This search finds the shear strain between [1-100] and [11-20] for which the Fermi velocity of Hf (hcp) equals 3.88 ×10⁵ m/s within 0.02 ×10⁵ m/s. Calculations: r2SCAN, the unnamed code. Calculations exist for 0, +2.25, +4.5 and +6.75 % and for no other settings.

A first calculation at 0 % returns 4.26 ×10⁵ m/s. The first run used an end setting and gave a value that was too high. Only settings on one side remain. The next is +2.25 %, which gives 4.22 ×10⁵ m/s. The value moved toward the target but stopped short. At +4.5 %, further on, it is 4.07 ×10⁵ m/s. A linear estimate from the last two runs points to about +7.4 %. We run the nearest setting, +6.75 %, and get 3.87 ×10⁵ m/s. This lies within the tolerance of the target. The search took four runs.